## Picking a candidate from crystals that contain silicon with a given band gap

We have 10 crystals that contain silicon and want the one whose band gap is 1.967 eV, give or take 0.200 eV. Each candidate is calculated separately with PBE in GPAW 26.7.0. Before these calculations, the structures had been relaxed with a different method, LDA. For each candidate the mean atomic mass is already available:

\begin{tabular}{lrr}
\hline
candidate & structure & mean atomic mass (u) \\
\hline
Na2SiO3 & Cmc2\_1 & 20 \\
TaAlSi2O8 & I-4m2 & 33 \\
ZrPtSiGe & Pmm2 & 97 \\
HfSiGe2O8 & C2/m & 40 \\
PdPt2Si3 & P4mm & 97 \\
Ni3PtSi3Ge & Pm & 66 \\
HfSiO4 & Cmmm & 45 \\
SiGe & P3m1 & 50 \\
ZrTa3Si4 & Pmm2 & 93 \\
Ni4SiGe3 & Pm & 60 \\
\hline
\end{tabular}

Earlier results for crystals that contain silicon show that those with a higher mean atomic mass mostly have a smaller band gap. That is a useful guide when choosing the next candidate. The first candidate is Ni3PtSi3Ge, and its band gap comes out at 0.000 eV. We are below the target, so I chose TaAlSi2O8, which has a lower mean atomic mass (33 u). The calculation gives 4.007 eV. Fitting a straight line to the last two results gives a mean atomic mass of about 50 u. The remaining candidate closest to that is SiGe (50 u), and it comes out at 0.342 eV. A straight line through the last two results puts the target at a mean atomic mass of about 42 u. Of the remaining candidates, HfSiGe2O8 comes nearest (40 u), and it gives 2.467 eV. A linear estimate from the last two results suggests a mean atomic mass of about 42 u. Among those left, HfSiO4 is closest with 45 u. Its result is 1.957 eV. So this crystal is the one, found after five runs.